Distance to the site's neighbours of CdSe (wurtzite) as a function of share of Se replaced by Sb

Target: a distance to the site's neighbours of 2.735 Å ± 0.005 Å for CdSe (wurtzite), by adjusting the share of Se replaced by Sb. Calculations: PET-MAD-S 1.6, UPET. Only the settings 0, 5.56, 12.5 and 25 % are available for runs.

The search begins at 5.56 %, with a result of 2.722 Å. This falls short of the target. A run at 0 % is needed to see which way to go, and it yields 2.656 Å. Wrong direction. A run at 12.5 %, on the opposite side, yields 2.734 Å. That is close enough to the target of 2.735 Å, and no further runs are needed.